# Search over biaxial strain in the (0001) plane for a target density in Mg3InAg4 (R-3m)

The question for this part of the work was at what biaxial strain in the (0001) plane the density of Mg3InAg4 (R-3m) comes to 6.719 g/cm³, within 0.004 g/cm³. We answered it with SevenNet-l3i5 calculations in SevenNet. The set of settings we were able to run comprises -0.5, 0, +0.5 and +1 % and nothing else.

The first run, at 0 %, gave 6.750 g/cm³.

The value obtained so far was too high, and since stretching a crystal usually lowers its density, the search moved to +0.5 %, which gave 6.721 g/cm³. This lies within the tolerance, so the search ended here after two runs.